Here we look for a pressure that brings the lattice parameter c of Co3Pd2PtO6 (C2/m) to 8.7618 Å. The tolerance is 0.0050 Å. The runs use PET-OMAD-S in UPET. Keep the available settings in mind. They are 0, 2.5, 5 and 10 GPa, and nothing in between.

The first try is at 5 GPa, and it gives 8.7026 Å. The last value was too low. Since pressure usually shortens the lattice parameters, the right move is toward 0 GPa. The result there is 8.7594 Å. The search ends here, after two runs, since this result meets the target within the tolerance.